Matching a wanted mean nearest-neighbour distance among crystals that contain oxygen

This search runs through 13 crystals that contain oxygen, one MACE-MPA-0 calculation in MACE 0.3.16 at a time, until a mean nearest-neighbour distance of 1.57 Å, within 0.01 Å, turns up.

For each candidate, the table lists the mean atomic mass, which is known beforehand.

```
candidate             mean atomic mass (u)
CsLiNb2O6 (R3m)                         42
SrLaTaZnO6 (F-43m)                      57
HfTaO4 (I4_1/a)                         71
BaSrHfNbO6 (P4/nmm)                     59
YAl2Ga5O12 (R3)                         34
Zr2HfTaO8 (I-42m)                       56
Ba4Ti5PbO15 (P4/mmm)                    49
NaLaPb2O6 (P4/mmm)                      67
SrSnO3 (I4/mcm)                         51
SrHgO2 (Pnma)                           80
InP3O9 (Cc)                             27
YAlBi2O6 (P4/mmm)                       63
LaAl2Ga5O12 (R3)                        37
```

The search draws on a trend in earlier results for crystals that contain oxygen. Those with a higher mean atomic mass mostly show a larger mean nearest-neighbour distance.

The search starts with SrLaTaZnO6. Its mean nearest-neighbour distance is 2.16 Å.

That is too high, so we pick a crystal with a lower mean atomic mass: InP3O9, with 27 u. It gives 1.57 Å.

That matches the target of 1.57 Å, and the search ends after two runs.